**Search of crystals that contain tantalum for a crystal of given formation energy**

I search 13 crystals that contain tantalum for a formation energy of -0.412 eV/atom ± 0.060 eV/atom, calculating one candidate after another with PBE in VASP 6.6.1. Each candidate's mean atomic mass is known in advance. The table gives it.

```
candidate            mean atomic mass (u)
ZrTi2Ta2N5 (Immm)                    61.9
TaVC2 (R-3m)                         64.0
YTaPb2S6 (C2/m)                      87.7
Hf3TaN4 (R-3m)                       96.6
Ta5VB4 (P-3m1)                       99.9
TaNb3O8 (Cmmm)                       49.0
Ta2NbC3 (P-3m1)                      81.8
TaCo6Ge6 (P6/mmm)                    74.6
Ta2Ga3Ag3 (P-4m2)                   111.8
Ta2Nb4Mn6Ni (R-3m)                   86.3
TaNbAs3P (Cm)                        88.3
TaWC2 (Pmm2)                         97.2
Ta6V4Au5 (P4_2/mnm)                 151.6
```

Guide for the choice: in earlier results for crystals that contain tantalum, crystals with a higher mean atomic mass have mostly had a higher formation energy.

My first run is for TaNb3O8. The formation energy is -2.569 eV/atom. The result is below the target. Next is Ta2Ga3Ag3, whose mean atomic mass is higher at 111.8 u. It gives 0.264 eV/atom. Fitting a straight line to the last two results gives a mean atomic mass of about 96.8 u. The nearest candidate left is Hf3TaN4, at 96.6 u, which gives -1.535 eV/atom. The linear estimate from the last two runs is a mean atomic mass near 106.1 u. The closest remaining candidate is Ta5VB4, at 99.9 u. It gives -0.429 eV/atom. This crystal meets the target, which ends the search after four runs.